Calculations with r2SCAN in the unnamed plane-wave code are used to find out at which biaxial strain in the (010) plane the in-plane stress of Ca4GeN4 (P2_1/c) equals −7.0 GPa, to within 0.6 GPa. Only the settings -3, -1.5, +1.5 and +3 % can be computed.

A first run is made at +3 %. It gives 5.3 GPa. A result that is too high can be corrected with a known relation, namely that more stretching needs more tensile stress. Following it, the search continues at +1.5 %, which gives 2.8 GPa.

A linear estimate from the last two results places the target near −4.4 %. The next run is therefore at −3 %, the closest setting available, and it gives −6.7 GPa. This result is within the tolerance, so the search ends here.